The goal is a density of 2.215 g/cm³ for NaNO3 (R-3c), within 0.004 g/cm³. We look for the biaxial strain in the (0001) plane that gives it. The runs use PBE+D3 in CP2K. Nothing between the listed points is computed. The available settings are -2.4, -1.2, 0, +1.2 and +2.4 %.

First try: 0 %. That gives 2.234 g/cm³. The value came out too high. What we know is that stretching a crystal usually lowers its density. So +2.4 % is the sensible next step. It gives 2.193 g/cm³.

Use the last two points for a linear estimate. That gives about +1.1 %. The available setting nearest to it is +1.2 %, with 2.213 g/cm³. That result falls inside the tolerance. The search ends here, with three runs in total.